### Finding the biaxial strain in the (0001) plane that gives AlAgSeS (R3m) a desired volume per atom

Suppose we need the volume per atom of AlAgSeS (R3m) to be 23.64 Å³, within 0.07 Å³. Calculations with PBEsol in the unnamed code tell us which biaxial strain in the (0001) plane achieves this. Calculations are available only at the following settings: -3, -1.5, 0, +1.5 and +3 %.

At 0 %, the first run gives 22.92 Å³. The value so far is too low. Since stretching a crystal usually gives it more volume, the next setting to try is +1.5 %, which gives 23.28 Å³.

From a linear estimate based on the last two runs, the target should be reached near +3.0 %. The closest setting we can use is +3 %, and it yields 23.67 Å³. This is close enough to 23.64 Å³ to end the search, which took three runs in total.

Each run mentioned above appears in the table that follows, listed in the sequence in which it was made.

| strain (%) | volume per atom (Å³) |
|---|---|
| 0 | 22.92 |
| 1.5 | 23.28 |
| 3 | 23.67 |